**Searching among point defects in crystals that contain carbon for a given defect formation energy**

We are given 8 point defects in crystals that contain carbon and wish to find one whose defect formation energy lies within 0.200 eV of 4.877 eV. The defect formation energy is computed for a single candidate at a time, with r2SCAN in GPAW 26.7.0. From earlier calculations, the outward shift of the neighbours of each candidate is already known, as listed below.

```
candidate  crystal structure                                              defect  mean outward shift of neighbours (Å)
Ge3C                   P-6m2          Ge vacancy (site 3 of 3), cell of 31 atoms                                 -0.45
Si5PbC6                   Pm           C vacancy (site 1 of 6), cell of 23 atoms                                  0.19
SiC                     P3m1          Si vacancy (site 2 of 5), cell of 39 atoms                                  0.26
Ta2VC3                I4/mmm  C vacancy (next to 5 Ta and 1 V), cell of 29 atoms                                  0.08
Si4GeC3                 Amm2                        Ge vacancy, cell of 31 atoms                                 -0.27
Ge7C                   P-43m         Ge vacancy (next to 4 Ge), cell of 31 atoms                                 -0.35
MgGeCS                  Pmm2                        Ge vacancy, cell of 31 atoms                                  0.32
NbC                rock salt                        Nb vacancy, cell of 31 atoms                                  0.03
```

Previous results for point defects in crystals that contain carbon suggest that a larger outward shift of the neighbours generally accompanies a higher defect formation energy. The choice of candidate is guided by this.

The search opens with the Ge vacancy in Ge7C, which gives 1.993 eV. To bring the value up, we move to the Nb vacancy in NbC, whose outward shift of the neighbours of 0.03 Å is larger. Its result is 4.697 eV. This is the crystal we were looking for, so the search ends here.